The task is to find which of 15 crystals that contain indium has an elastic constant C33 of 154.4 GPa, within 9.0 GPa. For this, the elastic constant C33 of one candidate after another is calculated with MACE-MPA-0, using MACE.

For each candidate, the mean nearest-neighbour distance has been calculated before. The values are as follows.

| candidate | structure | mean nearest-neighbour distance (Å) |
|---|---|---|
| In6SbAs4P | R3 | 2.6541 |
| YSc2InN4 | R-3m | 2.3161 |
| LuInCu2O4 | P-3m1 | 1.9457 |
| InNi2Ag | P4/mmm | 2.6980 |
| LaYIn2O6 | P3m1 | 2.2899 |
| In3Te2S | I4/mmm | 2.9289 |
| Sr2TaInO6 | P4/mmm | 2.1699 |
| In4SiPb | R3m | 2.9524 |
| GaIn2As2P | P3m1 | 2.5476 |
| Al2Ga3InP6 | P3m1 | 2.3946 |
| InSiPb | P6_3/mmc | 3.0873 |
| InAgSO | P3m1 | 2.3480 |
| GaInSe3 | R3c | 2.5152 |
| InCuSnBi | P3m1 | 2.8192 |
| Na2Li4InSb | R-3m | 2.9789 |

In earlier results for crystals that contain indium, crystals with a larger mean nearest-neighbour distance mostly showed a lower elastic constant C33. Candidates are therefore picked with this trend in mind. A value of 50.9 GPa is obtained for GaInSe3, the first candidate. The result lies below the target. For this reason Sr2TaInO6 is taken next, as its mean nearest-neighbour distance is smaller (2.1699 Å). A value of 259.4 GPa is obtained. A linear estimate from the last two results gives a mean nearest-neighbour distance of about 2.3438 Å for the target. Among those left, InAgSO is nearest with 2.3480 Å. It gives 101.1 GPa. By a linear estimate through the last two points, a mean nearest-neighbour distance of about 2.2880 Å would be needed. Of the candidates not yet calculated, LaYIn2O6 comes nearest, at 2.2899 Å, and its result is 150.4 GPa. This result lies within the tolerance, and the search among the crystals is stopped here after four runs.